Among 15 crystals that contain cobalt, we are looking for one whose volume per atom is 13.1 Å³, to within 0.7 Å³. Each candidate is calculated in turn with PBE in VASP 6.6.1.

The mean atomic mass of the candidates is already available and is listed here.

```
candidate              mean atomic mass (u)
CoNiC2 (Amm2)                          35.4
Ta2Cr2Co4Si7 (I4/mmm)                  59.9
Ho4CdCo (F-43m)                       138.5
LuCoSn4 (Cmmm)                        118.1
AlCo2Cu (P-6m2)                        52.1
Zr2Ga8Co (P4/mmm)                      72.7
Co3W (Cu3Au type)                      90.2
LuCo3Pt2Sb (R-3m)                     123.4
KZn6In3Co2 (P6/mmm)                    74.5
NdGa4Co (Cmcm)                         80.3
SmCo4Ni5Ge4 (I4/mcm)                   69.3
FeCoNi2 (I-4m2)                        58.0
La5CoGe3 (P6_3/mcm)                   107.9
Ga2Cd2Co (I4_1/amd)                    84.6
Ba7Co4Ge9 (Fmm2)                       92.5
```

We can use what earlier results tell us about crystals that contain cobalt. In these, the ones with a higher mean atomic mass mostly also have a larger volume per atom, and this steers the search.

The first candidate is Ga2Cd2Co, and its volume per atom comes out at 18.7 Å³.

Too high. The next candidate should have a lower mean atomic mass, so we pick FeCoNi2, with 58.0 u, and get 11.1 Å³.

A linear estimate from the last two results suggests a mean atomic mass of roughly 65.0 u. SmCo4Ni5Ge4, with 69.3 u, is the nearest candidate left, and its result is 13.2 Å³.

So this crystal is the one we were searching for, and we can stop here.